We searched 10 point defects in crystals that contain scandium for a defect formation energy of 5.8 eV (tolerance 0.2 eV), calculating one candidate after another with r2SCAN in VASP 6.6.1.

For each candidate, the outward shift of the neighbours from earlier calculations is as follows:

| candidate | crystal structure | defect | mean outward shift of neighbours (Å) |
|---|---|---|---|
| Sc2Ni2BiSb | R3m | Ni-on-Sc antisite (10-fold site), cell of 24 atoms | -0.02 |
| ScAl3 | Cu3Au type | Sc-on-Al antisite, cell of 32 atoms | 0.04 |
| YSc2InN4 | R-3m | In vacancy, cell of 31 atoms | 0.11 |
| YScAl2N4 | P2/m | Al-on-Y antisite, cell of 32 atoms | -0.16 |
| YScO3 | P2_1/m | Y vacancy, cell of 29 atoms | 0.28 |
| Sc5GaN6 | Amm2 | N vacancy (site 5 of 6), cell of 23 atoms | 0.07 |
| Sc3AlN4 | P2/m | N vacancy (site 6 of 6), cell of 31 atoms | 0.06 |
| ScGaN2 | P3m1 | Ga-on-Sc antisite, cell of 36 atoms | -0.11 |
| ScAl2GaO6 | R3 | Sc-on-Ga antisite, cell of 40 atoms | 0.07 |
| YSc4GaN6 | P2/m | N vacancy (site 4 of 4), cell of 23 atoms | 0.07 |

For point defects in crystals that contain scandium, earlier results show that a larger outward shift of the neighbours mostly goes with a higher defect formation energy. The choice of candidate follows this.

First up is the Ga-on-Sc antisite in ScGaN2: its defect formation energy comes out at 2.4 eV.

Too low. A larger outward shift of the neighbours should help, so the Ni-on-Sc antisite in Sc2Ni2BiSb (-0.02 Å) comes next, giving 3.8 eV.

A straight line through the last two results puts the target at an outward shift of the neighbours of about 0.11 Å. Of those left, the In vacancy in YSc2InN4 comes nearest (0.11 Å), and it gives 5.7 eV.

So this is the one, and the search is complete after three runs.